Volume per atom needed for a chosen pressure in Cu (Pm-3m)

The aim here is to find the volume per atom at which Cu (Pm-3m) has a pressure of 10 GPa, give or take 1 GPa. Each run uses revPBE in VASP 6.6.1. The available settings are limited to 12.627, 13.201, 14.349 and 15.497 Å³.

The search opens with a run at 12.627 Å³. The result is 17 GPa. The current value is too high. It is known that a smaller volume means a higher pressure, so 13.201 Å³ is the sensible next setting. It gives 10 GPa. Close enough to 10 GPa, so no further runs are needed.